We search for the biaxial strain in the (001) plane that sets the volume per atom of TiSiO4 (C2) to 21.06 Å³ within 0.03 Å³. Each run uses CHGNet 0.3.0 in the chgnet package. Calculations are available only at -1, 0, +1 and +2 %.

Our first run uses 0 % and returns 20.83 Å³. The result to date is too low. The next step follows from the fact that stretching a crystal usually gives it more volume. Setting +1 % gives 20.98 Å³.

We draw a straight line through the last two results. It reaches the target at about +1.5 %. At +2 %, the nearest option, we obtain 21.12 Å³. The closest result, 21.12 Å³, comes from +2 %. It still lies outside the tolerance. The target of 21.06 Å³ lies between the results of the neighbouring settings +1 % and +2 %. A linear interpolation between them gives about +1.6 %. No setting therefore satisfies the target.